Selection of crystals of space group Fmm2 by maximum zone-centre phonon frequency without LO shift

Among 10 crystals of space group Fmm2, one with a maximum zone-centre phonon frequency without LO shift of 226.44 cm⁻¹, within 20.00 cm⁻¹, was sought. Candidates were calculated one after another with SevenNet-0, using SevenNet.

The candidates are listed below with their known mean atomic mass.

| candidate | mean atomic mass (u) |
|---|---|
| Si3SnO8 | 28 |
| CrW3C2N2 | 82 |
| K2Au2I3F3 | 91 |
| Co5Ir3 | 109 |
| K2Au2I3Br3 | 109 |
| CdAg2GeSe2S2 | 78 |
| Zr5HfAgAu2 | 126 |
| Ti3Co2Mo | 60 |
| TiTaNbAl9 | 47 |
| V5W3Ge | 98 |

In earlier results for crystals of space group Fmm2, those with a higher mean atomic mass tended to have a lower maximum zone-centre phonon frequency without LO shift. Candidates were chosen with this in mind.

The search began with TiTaNbAl9, which gave 329.84 cm⁻¹. Since the value exceeded the target, the next candidate was Ti3Co2Mo, with a higher mean atomic mass of 60 u. Its result was 255.10 cm⁻¹. To bring the value down, CdAg2GeSe2S2 was calculated next, its mean atomic mass being 78 u and thus higher. The result was 317.81 cm⁻¹. Against expectation, CdAg2GeSe2S2 moved the result away from the target, showing that the mean atomic mass did not settle the matter. To bring the value down, K2Au2I3F3 was calculated next, its mean atomic mass being 91 u and thus higher. The result was 453.17 cm⁻¹. For K2Au2I3F3, the result departed from the target in spite of its mean atomic mass, so the rule of thumb did not fully hold. Since the value exceeded the target, the next candidate was Co5Ir3, with a higher mean atomic mass of 109 u. Its result was 227.96 cm⁻¹. With this result the crystal sought was found, and no further candidates were calculated.